The aim was to identify, among 14 crystals of space group P4/mmm that contain carbon, a crystal whose density equals 7.4 g/cm³ to within 0.2 g/cm³. Calculations at the PBE level were run with Quantum ESPRESSO for one candidate at a time. The mean atomic mass, already known for each candidate, is listed in the following table.

```
candidate,mean atomic mass (u)
Al3Ni9C,47.8
TaWC2,97.2
CrMoC2,43.0
Ga3Ni9C,57.6
V8CN,43.4
ScZrRu6C2,76.7
Mn2GaFeC,49.5
TiWCN,64.4
TaCrC2,64.2
Mn2FeSnC,59.3
ZrHfC2,73.4
ZrTaC2,74.0
Hf2CN,95.7
TaVC2,64.0
```

Among crystals of space group P4/mmm that contain carbon, a higher mean atomic mass has mostly been found together with a higher density in earlier results. The choice of the next candidate is guided by this.

The first candidate was TiWCN, for which a density of 10.6 g/cm³ was obtained.

Since the last result was too high, a candidate with a lower mean atomic mass was taken. For CrMoC2 (43.0 u), 7.4 g/cm³ was obtained.

This crystal meets the tolerance and is recorded as the result of the search, which required two runs.